The search ran over 11 crystals of two elements, looking for a volume per atom of 16.940 Å³ within 0.500 Å³. Candidates were calculated one after another with r2SCAN+D4 in VASP. The table below gave the mean atomic mass of each candidate, known before the search started.

| candidate | structure | mean atomic mass (u) |
|---|---|---|
| HgS | zinc blende | 116.33 |
| HgSb | Pbca | 161.18 |
| SiTe2 | CdI2 type | 94.43 |
| Al3Cu | P4/mmm | 36.12 |
| GaSb | wurtzite | 95.74 |
| AgSe3 | Im-3m | 86.20 |
| Sb2O3 | Fd-3m | 58.30 |
| BiCl | C2/m | 122.22 |
| GaP | R-3m | 50.35 |
| SrH2 | fluorite | 29.88 |
| NaBr | rock salt | 51.45 |

The choice was guided by earlier results for crystals of two elements, where those with a higher mean atomic mass mostly also had a larger volume per atom.

We started with HgSb, which gave 29.605 Å³. That was too high, so the next crystal had a lower mean atomic mass. It was AgSe3, with 86.20 u, and it gave 20.863 Å³. A straight line through the last two results put the target at a mean atomic mass of about 52.55 u. Of the crystals left, NaBr came nearest, with 51.45 u, and it gave 25.561 Å³. NaBr broke the rule of thumb and moved away from the target, so more than mean atomic mass was at play. The search went on. To bring the value down, the next pick had a lower mean atomic mass. It was SrH2, whose mean atomic mass was 29.88 u, and the result was 16.537 Å³. So this crystal was the one, and the search ended.